Using r2SCAN in VASP 6.6.1, we calculate the work function of 12 films with (001) faces that contain germanium one by one until a value of 4.348 eV, within 0.020 eV, is found.

For each candidate, the mean nearest-neighbour distance from earlier calculations is given below.

\begin{tabular}{lrrr}
\hline
candidate & crystal structure & film & mean nearest-neighbour distance (Å) \\
\hline
RhGe(001) & Pnma & 12.9 Å & 2.449 \\
Ta3Si5Ge(001) & C2 & 13.2 Å & 2.540 \\
PtGe(001) & Pnma & 6.1 Å & 2.508 \\
HfTa2Ge6(001) & C222 & 13.7 Å & 2.667 \\
IrGe(001) & Pnma & 6.3 Å & 2.453 \\
Ru2SiGe(001) & P2\_1 & 9.5 Å & 2.398 \\
PtRuSiGe(001) & P2\_1 & 14.8 Å & 2.373 \\
NiGe(001) & Pnma & 5.7 Å & 2.323 \\
BaPtGe(001) & P2\_13 & 13.5 Å & 2.652 \\
GeC(001) & rock salt & 15.2 Å & 2.152 \\
CoGe(001) & P2\_13 & 9.3 Å & 2.339 \\
TiGe2(001) & Fddd & 10.9 Å & 2.619 \\
\hline
\end{tabular}

Among films with (001) faces that contain germanium, a larger mean nearest-neighbour distance mostly goes with a smaller work function, according to earlier results. The search uses this trend.

We start with BaPtGe(001), which gives 2.900 eV.

This is below the target, so a crystal with a smaller mean nearest-neighbour distance is next: GeC(001), with 2.152 Å. It gives 4.606 eV.

The value is too high. We therefore turn to NiGe(001), whose mean nearest-neighbour distance is larger at 2.323 Å, and obtain 4.485 eV.

Linear estimation from the last two results points to a mean nearest-neighbour distance of about 2.517 Å. We take PtGe(001), whose mean nearest-neighbour distance of 2.508 Å is the closest available, and obtain 4.763 eV.

Against the rule of thumb, PtGe(001) leads away from the target, indicating that the mean nearest-neighbour distance alone does not decide the result. We continue the search. Being above the target, the result calls for a larger mean nearest-neighbour distance. The next candidate, TiGe2(001) at 2.619 Å, gives 4.162 eV.

The linear estimate from the last two results places the target near a mean nearest-neighbour distance of 2.585 Å. The closest remaining candidate is Ta3Si5Ge(001), at 2.540 Å, which yields 4.358 eV.

This crystal meets the target, and no further candidates are examined.